## Matching a target substitution energy within a set of arsenic-doped crystals

Among 10 arsenic-doped crystals, the goal is a substitution energy of 0.27 eV, within 0.04 eV. Candidates are calculated individually with PBEsol using CP2K. For each candidate we already have the change in volume per atom from earlier calculations:

\begin{tabular}{lrrr}
\hline
candidate & crystal structure & defect & change in volume (\%) \\
\hline
SrLi2HfGe2 & P-62m & As-doped, cell of 36 atoms & 0.1 \\
Hf2Ge & I4/mcm & As-doped, cell of 24 atoms & -0.3 \\
Si2Ge3Sn & P3m1 & As-doped, cell of 24 atoms & 0.4 \\
Si5C & P-6m2 & As-doped, cell of 36 atoms & 0.7 \\
LaSn3 & Cu3Au type & As-doped, cell of 32 atoms & -0.9 \\
Ba3ZnN2O & P4/mmm & As-doped, cell of 28 atoms & 4.9 \\
Ge & Ia-3 & As-doped, cell of 32 atoms & 0.4 \\
Si7Ge & P-42m & As-doped, −2.25\% biaxial strain in the (001) plane, cell of 32 atoms & 0.1 \\
CdAg2SnSe2S2 & Fmm2 & As-doped, cell of 32 atoms & 0.5 \\
Se & C2 & As-doped, +2\% biaxial strain in the (11-20) plane, cell of 24 atoms & 0.2 \\
\hline
\end{tabular}

For arsenic-doped crystals, earlier results show that those with a larger change in volume per atom mostly have a higher substitution energy. That helps decide which candidate to try next.

The first candidate is As-doped Si5C, with a substitution energy of 0.37 eV. Too high, so the next choice is As-doped Si2Ge3Sn, whose change in volume per atom is smaller at 0.4 %. The result is 0.48 eV. For As-doped Si2Ge3Sn the result moved away from the target, which shows that the change in volume per atom alone is not a reliable guide. Since the result is too high, I moved to a crystal with a smaller change in volume per atom, namely As-doped Hf2Ge (-0.3 %), which gives -0.57 eV. The linear estimate from the last two results is a change in volume per atom of roughly 0.3 %. As-doped Se, with 0.2 %, is the closest of those left, and its result is 0.27 eV. This crystal matches the target within tolerance, which ends the search.